We are looking for a crystal with a formation energy of -2.71 eV/atom, within 0.10 eV/atom, among 12 crystals of space group I-4m2. The formation energy of each candidate is calculated with r2SCAN in VASP 6.6.1, one by one.

Previous calculations provide a starting point: the mean nearest-neighbour distance of each candidate, shown here.

| candidate | mean nearest-neighbour distance (Å) |
|---|---|
| GaIn2Sb2As | 2.672 |
| GeSb2Te2Se2 | 2.883 |
| TiNbO4 | 1.997 |
| Bi2AsSeCl | 3.001 |
| KLiMgTe2 | 3.012 |
| Sc2SnSe4 | 2.685 |
| TiVO4 | 1.917 |
| ScNbSi2O8 | 1.698 |
| HfSi2GeO8 | 1.690 |
| GaIn2As2N | 2.346 |
| Si7C3 | 2.090 |
| Cd5TeSe2S2 | 2.629 |

For crystals of space group I-4m2, earlier results show that mean nearest-neighbour distance and formation energy tend to rise together: a larger mean nearest-neighbour distance mostly means a higher formation energy. We use this to pick the next candidate.

GaIn2As2N goes first, and its formation energy comes out at -0.18 eV/atom.

That is too high, so the next pick has a smaller mean nearest-neighbour distance: HfSi2GeO8, at 1.690 Å. It gives -2.75 eV/atom.

That matches the target of -2.71 eV/atom, so this crystal is the one the search was after.